Among 9 crystals that contain zinc, we seek one with a formation energy of -1.85 eV/atom to within 0.07 eV/atom, calculating the formation energy with MACE-MPA-0+D3(BJ) in MACE for one candidate at a time. The volume per atom of each candidate, known from earlier calculations, is listed below.

| candidate | structure | volume per atom (Å³) |
|---|---|---|
| Zn2Al2CdO6 | R3m | 11.27 |
| MgZn3Si2Ge2O12 | P1 | 11.38 |
| ZnCd3Se2S2 | Cmm2 | 25.37 |
| Zn4Si3GeP8 | P-4 | 19.18 |
| ZnAg2SiS4 | Pc | 20.55 |
| ZnSe | R3m | 22.88 |
| La2ZnSiO6 | P4/mmm | 11.29 |
| ZnBe3Se3S | R3m | 17.67 |
| ZnGeO3 | R3c | 9.75 |

The choice of candidates is guided by the observation, from earlier results for crystals that contain zinc, that a larger volume per atom tends to coincide with a higher formation energy.

1. We begin with MgZn3Si2Ge2O12, for which the formation energy is -2.24 eV/atom.
2. The result is below the target, so Zn4Si3GeP8, with a larger volume per atom of 19.18 Å³, is calculated next and gives -0.28 eV/atom.
3. With the value too high, a smaller volume per atom is sought, and ZnBe3Se3S (17.67 Å³) is selected. It returns -0.80 eV/atom.

The search concludes without identifying a suitable crystal. The data gathered so far, together with the search criterion, place the required volume per atom in the range 11.38 Å³ to 17.67 Å³, yet no candidate still awaiting calculation lies in this range. The nearest value, -2.24 eV/atom, belongs to MgZn3Si2Ge2O12.